Calculations with PBEsol in VASP 6.6.1 are used to identify which of 11 crystals with the Heusler structure has a minimum optical phonon frequency of 68.5 cm⁻¹, within 5.0 cm⁻¹. The candidates are treated one at a time. For each candidate, the mean nearest-neighbour distance has been obtained in earlier calculations. These values are as follows.

| candidate | mean nearest-neighbour distance (Å) |
|---|---|
| ScInPt2 | 2.8181 |
| MgAlRh2 | 2.6111 |
| AlFe2Mo | 2.5034 |
| ScGaAg2 | 2.8122 |
| HfZnAu2 | 2.8093 |
| TaAlNi2 | 2.5633 |
| AlCu2Au | 2.6019 |
| Lu2TlAg | 3.1108 |
| Zr2ZnPd | 2.8659 |
| MnAg2Sn | 2.8418 |
| LuInPd2 | 2.8660 |

Within crystals with the Heusler structure, earlier results show a lower minimum optical phonon frequency mostly accompanying a larger mean nearest-neighbour distance, which guides the selection.

The first candidate is AlCu2Au, whose minimum optical phonon frequency comes out as 154.1 cm⁻¹. Since the value is too high, a candidate with a larger mean nearest-neighbour distance follows, namely Zr2ZnPd with 2.8659 Å. The calculation gives 78.7 cm⁻¹. A straight line through the last two results puts the target at a mean nearest-neighbour distance of about 2.9016 Å. Of those left, LuInPd2 comes nearest (2.8660 Å), and it gives 92.7 cm⁻¹. Contrary to expectation from the rule of thumb, the result for LuInPd2 moved away from the target. The mean nearest-neighbour distance is thus only a partial guide, and the search goes on. Since the value is too high, a candidate with a larger mean nearest-neighbour distance follows, namely Lu2TlAg with 3.1108 Å. The calculation gives 66.7 cm⁻¹. This identifies the crystal sought, after four runs.